## Screening crystals with the rock-salt structure for a chosen lattice thermal conductivity at 300 K

I looked for a crystal among 10 crystals with the rock-salt structure whose lattice thermal conductivity at 300 K is 9.53 W/(m K) to within 0.30 W/(m K), computing one at a time with PBEsol in Quantum ESPRESSO 7.5. The transverse speed of sound of every candidate is already known from previous calculations:

```
candidate  transverse speed of sound (km/s)
SrSe                                   2.51
CaTe                                   2.39
PbS                                    2.04
BaTe                                   1.85
CaSe                                   2.99
BaS                                    2.43
SrS                                    3.04
MgS                                    4.52
NaF                                    3.38
SrO                                    3.42
```

Earlier results for crystals with the rock-salt structure show that a higher transverse speed of sound mostly goes with a higher lattice thermal conductivity at 300 K, which guides the choice here.

First up: PbS, giving 1.99 W/(m K).

As the value fell short of the target, NaF, whose transverse speed of sound is higher at 3.38 km/s, was calculated next and gave 15.33 W/(m K).

A straight line through the last two results puts the target at a transverse speed of sound of about 2.80 km/s. Closest among those left is CaSe (2.99 km/s), which gives 15.03 W/(m K).

Above the target. A lower transverse speed of sound is tried with CaTe (2.39 km/s), which gives 10.21 W/(m K).

The search stops here with no candidate found. Both the data so far and the guiding rule point to a transverse speed of sound between 2.04 km/s and 2.39 km/s. No untried crystal has one in that range. The closest after four runs was the value for CaTe, 10.21 W/(m K).